Finding the strain along [100] under uniaxial stress that sets the density of SrCaZn5Ni5 (Cmm2)

We wish to know the strain along [100] under uniaxial stress at which the density of SrCaZn5Ni5 (Cmm2) comes to 6.420 g/cm³, give or take 0.009 g/cm³. Calculations with PBE, carried out in VASP, will settle the question. We are restricted to the settings -3, -1.5, 0, +1.5 and +3 %, since runs are possible at these and at no others.

We begin at -3 % and obtain 6.555 g/cm³. As the current value is too high and stretching a crystal usually lowers its density, the search moves to -1.5 %. This gives 6.509 g/cm³. A linear estimate from the last two runs puts the target at roughly +1.4 %. The nearest setting we can use is +1.5 %, and there the result is 6.415 g/cm³. The value is now close enough to 6.420 g/cm³, and no further runs are needed.